The search covers 10 crystals that contain phosphorus, looking for a maximum zone-centre phonon frequency without LO shift of 280.26 cm⁻¹ give or take 10.00 cm⁻¹. Each candidate is calculated in turn, with PBEsol in the unnamed code. Each candidate has a known bulk modulus from earlier calculations. They are as follows.

```
candidate,structure,bulk modulus (GPa)
Ga7Sb2As2P3,R3m,67
MoP,NiAs type,237
Ga2BP3,Cmc2_1,106
Al2InSbP2,P3m1,66
Ti2V2Si4As3P,I4mm,153
Al5As2P3,Imm2,81
Al2CuPSe2,I-4m2,78
NaCdP,P6_3mc,33
InBP2,P-4m2,101
AlGaInP3,Imm2,79
```

Earlier results suggest a rule for crystals that contain phosphorus. Those with a higher bulk modulus mostly show a higher maximum zone-centre phonon frequency without LO shift, and the next candidate is picked accordingly.

The first candidate is Al5As2P3, with a maximum zone-centre phonon frequency without LO shift of 435.52 cm⁻¹. That is too high, so next comes a crystal with a lower bulk modulus: NaCdP, at 33 GPa. It gives 277.37 cm⁻¹. This crystal is the one sought. The search is complete after two runs.